The task is to find the pressure at which the volume per atom of Sr3SbAs (Pm-3m) reaches 39.2 Å³, within 0.1 Å³. This is answered by calculations with PET-OMat-S in UPET. A run may be performed at each of the settings 0, 0.5, 1, 1.5 and 2 GPa, but at no other setting.

The first run, at 0 GPa, gives 40.0 Å³. With the value too high, the choice of the next setting follows from physics: pressure lowers the volume per atom. The run at 0.5 GPa gives 39.4 Å³. The last step went in the right direction but not far enough, so the next run is made further on, at 1 GPa. It gives 38.8 Å³. Neither 0.5 GPa nor 1 GPa gives a result within the tolerance, although the target of 39.2 Å³ lies between them and they are neighbours among the available settings. The nearer one is 0.5 GPa, with 39.4 Å³. By linear interpolation, the target would be reached at about 0.67 GPa.